This search fixes the thickness of a film with (100) faces for which IrW (Pmma) reaches a work function of 4.996 eV, give or take 0.007 eV. Calculations: r2SCAN, VASP 6.6.1. The only settings we can calculate are 6.7, 8.9, 11.1 and 13.3 Å.

First run at 8.9 Å: 5.045 eV. Too high so far, and the direction is unclear from a single run. We add a run at 6.7 Å: 5.133 eV.

Wrong direction. The next run at 11.1 Å, on the opposite side, gives 5.043 eV. The last step goes the right way but not far enough. We move on to 13.3 Å and get 4.997 eV. This is within the tolerance, so the search stops here.